Selection of a crystal from crystals that contain palladium by its density of states near the Fermi level

Among 9 crystals that contain palladium, we look for a density of states near the Fermi level of 1.38 states/eV per atom, within 0.04 states/eV per atom, by computing one candidate at a time with PBEsol in VASP.

Earlier calculations give the following values of volume per atom for the candidates.

| candidate | structure | volume per atom (Å³) |
|---|---|---|
| Ni7Pd | P2/m | 10.985 |
| InAuPd | P6_3/mmc | 17.181 |
| Fe3Pd3Pt2 | P-4m2 | 13.721 |
| TiPdGe | P-62m | 15.247 |
| PdAs2O6 | P-31m | 10.525 |
| Co3Pd2 | C2/m | 12.235 |
| Li4NiPdAs4 | C2/m | 17.044 |
| Mn3Pd | P-6m2 | 11.533 |
| NiPdSi | half-Heusler | 14.058 |

The choice of candidates follows a trend seen in earlier results for crystals that contain palladium. In these, a larger volume per atom usually comes with a lower density of states near the Fermi level.

We start with InAuPd and obtain a density of states near the Fermi level of 0.33 states/eV per atom. Since the result is too low, the next candidate has a smaller volume per atom. Mn3Pd (11.533 Å³) gives 1.35 states/eV per atom. Mn3Pd meets the target with 1.35 states/eV per atom, after two runs.